Sought here is the pressure at which CaCN2 (R-3m) attains a density of 2.40 g/cm³, within 0.01 g/cm³, as calculated with r2SCAN in VASP 6.6.1. Only the following settings are available for the runs: 0, 2, 4, 6 and 8 GPa.

Starting at 0 GPa, the calculation yields 2.28 g/cm³. Because pressure raises the density, a value that is too low calls for a move toward 2 GPa. The run there gives 2.34 g/cm³.

A straight line through the last two runs reaches the target at about 4.0 GPa. The nearest available setting is 4 GPa, which gives 2.40 g/cm³. With this, the search is complete after three runs.